### ZrWMo2N4 (P2/m): adjusting biaxial strain in the (010) plane to reach a set density

Task: find the biaxial strain in the (010) plane at which the density of ZrWMo2N4 (P2/m) reaches 10.28 g/cm³, within 0.02 g/cm³. Calculations with PET-MAD-S 1.6 in UPET answer this. At -2, -1, 0, +1 and +2 % a run is possible, and at no other setting.

Starting at -1 % yields 10.39 g/cm³.

So far the result is too high, and stretching a crystal usually lowers its density. That points to 0 %, which gives 10.27 g/cm³. That is within the tolerance of the target, so the search ends.